# Picking one of the crystals of the Cu3Au type by its Debye temperature

We have 13 crystals of the Cu3Au type to choose from. We want one with a Debye temperature of 579 K, give or take 20 K. Each candidate is calculated in turn with r2SCAN in VASP.

The table below gives the known mean atomic mass of each candidate.

```
candidate  mean atomic mass (u)
CoIr3                    158.90
VRu3                      88.54
Mn3Fe                     55.16
ScIn3                     97.35
CuAg3                     96.79
GaRu3                     93.23
NbCo3                     67.43
MnPt3                    160.04
La3In                    132.89
AgPt3                    173.28
CaTl3                    163.30
TiPt3                    158.28
ZrPd3                    102.62
```

Among crystals of the Cu3Au type, a higher mean atomic mass mostly goes with a lower Debye temperature, according to earlier results. That helps us pick the next candidate.

First candidate: CoIr3. Its Debye temperature is 451 K. The result is too low. We move to a lower mean atomic mass and take La3In (132.89 u). It gives 172 K. The rule of thumb fails for La3In. Its result is further from the target. Other things matter besides the mean atomic mass. We go on. We are below the target. So we look for a lower mean atomic mass. NbCo3, at 67.43 u, gives 568 K. It meets the target within the tolerance. We have found our crystal.